# Screening of crystals of space group P3m1 for a chosen longitudinal speed of sound

I searched 12 crystals of space group P3m1 for a longitudinal speed of sound of 3.2 km/s within 0.1 km/s. The longitudinal speed of sound of each candidate was computed individually with PBEsol in GPAW.

The volume per atom of each candidate is known from earlier calculations and is listed in the following table.

| candidate | volume per atom (Å³) |
|---|---|
| ZnSiN2 | 10.46 |
| AlGa2Sb3 | 28.73 |
| Cd2SeS | 26.27 |
| LiInS2 | 22.48 |
| ZnHgSe2 | 25.52 |
| Zn2CdHgS4 | 22.02 |
| ZnCdHgTe3 | 31.99 |
| ZnCdTe2 | 30.75 |
| AlGaBAs3 | 19.82 |
| MgZnCdSe3 | 25.44 |
| AlIn3N4 | 14.17 |
| MgCd2SeS2 | 24.98 |

Earlier results for crystals of space group P3m1 show that those with a larger volume per atom mostly have a lower longitudinal speed of sound, and I used this to guide the choice.

I began with AlGaBAs3, which gave 5.7 km/s.

As the result was above the target, the next candidate needed a larger volume per atom. ZnCdTe2, with 30.75 Å³, gave 3.4 km/s.

From the last two results, a linear estimate pointed to a volume per atom of about 31.70 Å³. Among the remaining candidates, ZnCdHgTe3 was closest, with 31.99 Å³, and its result was 3.2 km/s.

With this result inside the tolerance, this crystal is the one sought, found after three runs.